The task is to find the biaxial strain in the (11-20) plane at which TiAl (WC type) has a density of 3.678 g/cm³, within 0.006 g/cm³. Each trial is a PET-OMat-S calculation in UPET. The calculations can be carried out only at the following settings: -1.6, -0.8, 0, +0.8 and +1.6 %.

A first calculation at 0 % yields 3.742 g/cm³. As the current value is too high and stretching a crystal usually lowers its density, the search moves to +0.8 %. This gives 3.711 g/cm³. A straight line through the last two runs reaches the target at about +1.65 %. The nearest available setting is +1.6 %, which gives 3.681 g/cm³. That result is close enough to the target of 3.678 g/cm³, and the search ends after three runs.